**Search over pressure for a chosen lattice parameter c of Ni2SbAs (P-6m2)**

The aim was to find the pressure at which the lattice parameter c of Ni2SbAs (P-6m2) reached 5.030 Å, within 0.009 Å. Calculations with PBE in GPAW were used. Runs were possible only at 0, 2, 4 and 8 GPa.

A first calculation at 0 GPa returned 5.105 Å.

The last value came out too high. As pressure usually shortens the lattice parameters, the appropriate side was clear, and 4 GPa produced 5.054 Å.

Since the last step had not gone far enough, the search continued to 8 GPa, which gave 5.010 Å.

The target, 5.030 Å, was bracketed by 4 GPa and 8 GPa but not reached within the tolerance by either. Of the two, 8 GPa was closer and gave 5.010 Å. On a straight line between the results, the target fell at about 6.2 GPa.